The question is which of 10 crystals of space group R-3c has a bulk modulus of 86.08 GPa, within 6.00 GPa. Candidates were calculated one after another with r2SCAN using the unnamed code. The following table gives the formation energy of the candidates, taken from earlier calculations.

```
candidate	formation energy (eV/atom)
Y2O3	-3.8375
Sc2O3	-3.8353
CuAu2Sn3	-0.0806
In2S3	-0.7680
AlBO3	-2.9577
AlInO3	-2.4823
Al2O3	-3.3107
In2O3	-1.8301
CuPd2Sn3	-0.3247
Ga2O3	-2.0698
```

For crystals of space group R-3c, earlier results indicate that the bulk modulus is mostly lower where the formation energy is higher. This was taken into account when the candidates were chosen.

First, Sc2O3 was calculated, yielding a bulk modulus of 189.61 GPa. A crystal with a higher formation energy was needed after this high value, and In2O3, at −1.8301 eV/atom, was calculated, giving 176.50 GPa. As the value exceeded the target, CuAu2Sn3, whose formation energy is higher at −0.0806 eV/atom, was calculated next and gave 87.29 GPa. Since the result corresponds to the target of 86.08 GPa, this crystal was taken as the one sought.